This exercise looks for a Debye temperature of 341 K, within 10 K, among 16 crystals that contain titanium. Candidates are run one after the other with MACE-MPA-0 in MACE.

The following table gives the volume per atom of the candidates, taken from earlier calculations.

| candidate | volume per atom (Å³) |
|---|---|
| Hf4TiSiGeSnO16 (Pmmm) | 11.44 |
| TiTa2NbN4 (P2/m) | 10.56 |
| Ti3PdSi2Ge2 (Pm) | 16.18 |
| Ti2SiGe (Pmc2_1) | 15.37 |
| Hf4TiO10 (C2/m) | 10.60 |
| Ti3Al3Co2IrRu3 (Imm2) | 13.67 |
| TiAl2Co (R3m) | 14.45 |
| Ti2W3Si4 (C2/m) | 14.49 |
| TiAlN2 (P-4m2) | 11.26 |
| TiMo2N3 (P-6m2) | 9.94 |
| MgTiS3 (P1) | 20.17 |
| Sr3Ti2SnO9 (P-3m1) | 12.74 |
| Ti3Co3Si2Pb (P-62m) | 14.81 |
| Ti2Co3Ir3 (R-3m) | 13.35 |
| LaTiRu2O6 (R3) | 12.08 |
| TiWSi2 (P-6m2) | 14.65 |

The search is guided by earlier results for crystals that contain titanium: where the volume per atom is larger, the Debye temperature is mostly lower.

For TiTa2NbN4, the first candidate, the calculation gives 425 K. We need a lower value and therefore a larger volume per atom. The next candidate, LaTiRu2O6 (12.08 Å³), yields 335 K. This is the crystal the search was looking for.